# Tuning the volume per atom of AlIn3Sb2N2 (Cmm2) by pressure

To find the pressure that brings the volume per atom of AlIn3Sb2N2 (Cmm2) to 22.2 Å³ (within 0.1 Å³), a series of r2SCAN calculations was run in VASP 6.6.1. Runs are available only at 0, 1, 2 and 3 GPa.

Starting at 1 GPa yields 21.9 Å³. So far the value is too low, and pressure lowers the volume per atom. On that basis 0 GPa is next. Outcome: 22.2 Å³. That is within tolerance of the target, so the search stops here.